Picking one of the crystals of space group Fd-3m that contain oxygen by its bulk modulus

We have 13 crystals of space group Fd-3m that contain oxygen. We want one with a bulk modulus of 167.5 GPa, give or take 2.0 GPa. Each candidate is calculated separately with PBEsol in the unnamed plane-wave code.

The next table shows one known value per candidate. It is the volume per atom, taken from earlier calculations.

| candidate | volume per atom (Å³) |
|---|---|
| La2Zr2O7 | 14.067 |
| Co3O4 | 9.057 |
| Ni3O4 | 9.173 |
| Lu2Sn2O7 | 12.380 |
| Lu2Mn2O7 | 10.561 |
| Sn2Sb2O7 | 13.215 |
| Mn2Sb2O7 | 11.182 |
| Sn2As2O7 | 12.163 |
| Lu2Ti2O7 | 11.239 |
| Lu2Zr2O7 | 12.591 |
| Hf2Sb2O7 | 13.289 |
| Y2Mn2O7 | 10.856 |
| Lu2Ge2O7 | 10.751 |

Earlier results for crystals of space group Fd-3m that contain oxygen show a trend. Those with a larger volume per atom mostly have a lower bulk modulus. We use this to guide our choice. We start with Y2Mn2O7. The calculation gives 210.3 GPa. The result is above what we want. We turn to Sn2Sb2O7, which has a larger volume per atom of 13.215 Å³. Its calculation gives 168.2 GPa. Here we have found the crystal we were looking for. No more candidates need checking.